The biaxial strain in the (010) plane that gives ZrSi (Pnma) a chosen in-plane stress

The aim is to find the biaxial strain in the (010) plane at which the in-plane stress of ZrSi (Pnma) reaches -2.274 GPa, within 0.400 GPa. Calculations with PET-OMAD-S in UPET answer this. Calculations could be carried out at -1.5, -0.75, +0.75 and +1.5 % and at no other settings.

At +1.5 %, the calculation yields 3.468 GPa.

The result so far is too high. It is known that more stretching needs more tensile stress. The next run therefore uses -0.75 %. It gives -2.054 GPa.

The result is within the tolerance. No further runs are needed.